**Tuning the effective electron mass of In4Te2SeS (Cm) by share of In replaced by Ga**

My aim in this section is to find the share of In replaced by Ga at which In4Te2SeS (Cm) attains an effective electron mass of 0.137 mₑ, to within 0.001 mₑ. The calculations were done with r2SCAN+D3(BJ), using GPAW. The available data are limited to the settings 25, 50, 75 and 100 %.

The run at 100 %, with which I began, gives 0.227 mₑ. I began at one end of the range of settings, and the result there was too high. All remaining candidates lie on the opposite side, so the second run uses 50 %. It gives 0.137 mₑ. This lies within the tolerance of the target, so I end the search here, after two runs.